## Adjustment of pressure to set the volume per atom of TaNb2VN4 (R3m)

At which pressure does the volume per atom of TaNb2VN4 (R3m) come to 10.382 Å³, within 0.009 Å³? Runs with PET-OMat-S in UPET were made to find out. No runs were possible between or beyond the listed settings, which were 0, 1.5, 3 and 4.5 GPa.

The first run, at 0 GPa, gave 10.563 Å³. Because pressure lowers the volume per atom and the value so far was too high, the setting 3 GPa was tried next. It gave 10.440 Å³.

The last two runs, joined by a straight line, met the target near 4.4 GPa. The next run used 4.5 GPa, as near as was available, and gave 10.380 Å³. That met the target of 10.382 Å³ within the tolerance, so the search stopped.